Crystals that contain arsenic: screening for a target Young's modulus

We calculate the Young's modulus of 12 crystals that contain arsenic one by one with PET-MAD-S 1.6 in UPET until one reaches 97.45 GPa within 4.00 GPa. The following table collects the mean nearest-neighbour distance of the candidates from earlier calculations.

| candidate | structure | mean nearest-neighbour distance (Å) |
|---|---|---|
| Al6Sb3AsP2 | P31m | 2.4754 |
| Al3As2P | I-4m2 | 2.4224 |
| Al4SbAs2P | Cm | 2.4452 |
| Ga3In3As2N4 | P3m1 | 2.1549 |
| Nb4AsP3 | Cm | 2.5498 |
| AlIn2AsP2 | Cm | 2.4490 |
| Mg2AsN3 | Cmc2_1 | 1.8748 |
| Be2SiSnSbAs3 | P1 | 2.3436 |
| GaInSbAs | Pmm2 | 2.5861 |
| Al3Ga2AsP4 | Cm | 2.3735 |
| Ga4As3P | P-43m | 2.4129 |
| Ga4BSb3As2 | R3m | 2.4172 |

Among crystals that contain arsenic, a larger mean nearest-neighbour distance mostly goes with a lower Young's modulus, according to earlier results. The search uses this to pick candidates.

Our first calculation, for Be2SiSnSbAs3, yields a Young's modulus of 109.33 GPa. The result is too high, so we move to a crystal with a larger mean nearest-neighbour distance: Al3Ga2AsP4, with 2.3735 Å. It gives 116.21 GPa. Al3Ga2AsP4 does not follow the rule of thumb: its result moves away from the target. Other factors besides mean nearest-neighbour distance play a part, and we keep searching. We are above the target and move to a larger mean nearest-neighbour distance: Al4SbAs2P, at 2.4452 Å, yields 94.08 GPa. With this result the crystal matches 97.45 GPa, and the search stops after three runs.